For LiC (Immm) I looked for the biaxial strain in the (001) plane that gives a phonon-limited electron mobility at 300 K in the strained plane of 77.8 cm²/(V s), accepting a deviation of up to 0.7 cm²/(V s). The calculations were done with PBEsol in Quantum ESPRESSO 7.5. The mobility also draws on other calculations: HSE06 bands from VASP, and GGA electron–phonon couplings from Quantum ESPRESSO. For this check, calculations are possible at -0.8, 0, +0.8 and +1.6 % only, and I cannot add intermediate settings.

My first setting was 0 %, which gives 82.9 cm²/(V s).
That is too high, and one run does not tell me which direction to go, so I tried +0.8 % next. It gives 77.7 cm²/(V s).
This is close enough to the target of 77.8 cm²/(V s), and the search ends after two runs.
An interpolation between the runs puts the exact value of 77.8 cm²/(V s) at about +0.785 %.